**A search over biaxial strain in the (001) plane for the wanted mean nearest-neighbour distance of Ga3In2Sb5 (I-4m2)**

Take Ga3In2Sb5 (I-4m2). We change its biaxial strain in the (001) plane until the mean nearest-neighbour distance is 2.7207 Å, within 0.0010 Å. The calculations are PET-OMat-S+D3(BJ), done in UPET 0.3.1. There are runs at 0, +0.8, +1.6 and +2.4 %. Those are the only settings we can use.

The search begins at +1.6 %, which gives 2.7271 Å.

The value came out too high. What we know is that stretching a crystal usually moves its atoms apart. So +0.8 % is the sensible next step. It gives 2.7207 Å.

This meets the target 2.7207 Å within the tolerance. No more runs are needed.